**Dependence of the energy above the undeformed crystal of MgTe (wurtzite) on isotropic strain**

Calculations with PBEsol in the unnamed code were used to establish at which isotropic strain the energy above the undeformed crystal of MgTe (wurtzite) comes to 13 meV/atom, with a tolerance of 2 meV/atom. The runs are restricted to the settings -3, -2.4, -1.8, -1.2 and -0.6 %.

An initial calculation at -3 % resulted in 33 meV/atom. It is known that the energy rises as the crystal is deformed further. Because the current value is too high, -1.8 % was chosen next, and it yielded 12 meV/atom. The required value of 13 meV/atom is reproduced within the tolerance. No further settings were tried.